Which of 9 crystals of space group P2/m that contain oxygen has a density of 8.92 g/cm³, within 0.20 g/cm³? The density is calculated with rVV10 in the unnamed plane-wave code, one candidate at a time.

The following table gives the mean atomic mass, known in advance, for all candidates:

| candidate | mean atomic mass (u) |
|---|---|
| Cd3HgO4 | 75.2 |
| Ti3NbO8 | 30.4 |
| TiV3O8 | 27.4 |
| TiW3O8 | 60.6 |
| FePtH4O4 | 31.9 |
| TiNb3O8 | 37.9 |
| FeNiH4O4 | 18.3 |
| MnFeH4O4 | 17.9 |
| TiTa3O8 | 59.9 |

Among crystals of space group P2/m that contain oxygen, those with a higher mean atomic mass mostly have a higher density. We use this trend to choose the next candidate.

We start with TiV3O8, which gives 4.44 g/cm³.

The value falls short. A higher mean atomic mass should help, so TiW3O8 (60.6 u) is next. It gives 8.89 g/cm³.

This is within the tolerance. The search is complete.